Search across crystals that contain lutetium for a given effective electron mass

The aim is to find, among 11 crystals that contain lutetium, one with an effective electron mass of 0.271 mₑ within 0.030 mₑ. Candidates are calculated one by one using LDA in VASP 6.6.1. Each candidate's band gap has already been calculated. The values are summarised in the table below.

```
candidate  structure  band gap (eV)
LaLu2YO6       P-3m1            3.2
LuZn3As2P      P-6m2            0.6
Lu2MgO4       I4/mmm            3.4
Lu2GaInO6      P-6m2            2.1
LuAlO3           R32            4.2
LuScTa2O8      I-4m2            3.9
LuAlO3           R-3            4.8
LuGaO3           R3c            3.7
LuYO3           R-3c            3.7
LuAl2BiO6     P4/mmm            2.5
La2LuYO6          Pm            3.9
```

Earlier results for crystals that contain lutetium show that those with a larger band gap mostly have a larger effective electron mass, and this guides the choice of the next candidate.

The search starts with La2LuYO6. Its effective electron mass comes out at 1.259 mₑ. Since the value is too high, LuZn3As2P is tried next because of its smaller band gap of 0.6 eV. Its result is 0.094 mₑ. As the value falls short of the target, a crystal with a larger band gap is chosen next. This is Lu2GaInO6, at 2.1 eV, and the result is 0.342 mₑ. After three runs, the workflow stops without finding a suitable crystal. The rule that guided the search, taken together with the values obtained, places the required band gap between 0.6 eV and 2.1 eV. No untried candidate lies within that interval. The nearest value came from Lu2GaInO6, with 0.342 mₑ.